Target: a minimum direct gap of 2.9 eV, within 0.2 eV, among 14 crystals that contain bromine. Candidates are run one by one with G0W0@LDA in ABINIT. The structures used here were relaxed with r2SCAN in advance. The candidates and their known mean atomic masses:

```
candidate,mean atomic mass (u)
CaTlBr3 (cubic perovskite),96.8
CaBr2 (rutile),66.6
KBr (rock salt),59.5
LiBrO3 (R3m),27.0
CsPbBr2Cl (P4/mmm),107.1
KBr (CsCl type),59.5
CaLiBr3 (cubic perovskite),57.3
LiBr (rock salt),43.4
CsSnI2Br (P4/mmm),117.1
RbBr (CsCl type),82.7
CsCaBr3 (cubic perovskite),82.5
NaBr (rock salt),51.4
CsPbI2Br (P4/mmm),134.8
CsBr (CsCl type),106.4
```

Earlier results for crystals that contain bromine show that those with a higher mean atomic mass mostly have a smaller minimum direct gap. This guides the choice here. For NaBr, the first candidate, the result is 6.5 eV. Too high, so next is CsPbBr2Cl, with its higher mean atomic mass (107.1 u). It comes out at 2.8 eV. The match to 2.9 eV identifies this crystal as the one sought. Two runs were made in all.